# Selecting among films that contain lithium by their ionisation energies

This search targets an ionisation energy of 4.2 eV (within 0.1 eV) among 11 films that contain lithium. I calculate candidates one by one with PBE in VASP.

From earlier calculations, I have the following values of band gap for the candidates.

```
candidate         crystal structure                     film  band gap (eV)
CsLiBr2(100)                 P4/nmm                   13.1 Å           4.20
LiTaO3(0001)                    R-3                   14.5 Å           4.42
Li3PS4(100)                   I-42m                   11.2 Å           2.17
LiNO2(110)                     Imm2                   13.9 Å           2.05
LiCuH2(110)                   I-42d                    7.5 Å           1.62
Li2AgSb(100)                   Cmcm                    4.0 Å           0.20
Li2HfN2(10-11)                P-3m1                   10.0 Å           1.17
LiPS3(110)                     C2/m                   22.5 Å           1.93
LiBO2(110)                    I-42d                    7.4 Å           5.44
Li2IrReO6(11-20)                R-3                    5.1 Å           0.39
Li2Te(111)                        –  11 Å, Li at the surface           2.85
```

For films that contain lithium, earlier results indicate that the ionisation energy is mostly higher where the band gap is larger. This guides my choice.

I begin with Li3PS4(100) and find an ionisation energy of 5.8 eV.

The value lies above the target, so I select Li2AgSb(100), with a smaller band gap of 0.20 eV. I find 3.0 eV.

A straight line through the last two results puts the target at a band gap of about 1.04 eV. Of the remaining candidates, Li2HfN2(10-11) (1.17 eV) comes closest and gives 3.4 eV.

Too low. A crystal with a larger band gap comes next, namely LiNO2(110) at 2.05 eV, which gives 6.3 eV.

From a linear estimate based on the last two results, I expect the target near a band gap of 1.41 eV. The nearest remaining candidate is LiCuH2(110), at 1.62 eV, which yields 4.2 eV.

This crystal is the one sought, as its value is close enough to 4.2 eV to meet the tolerance.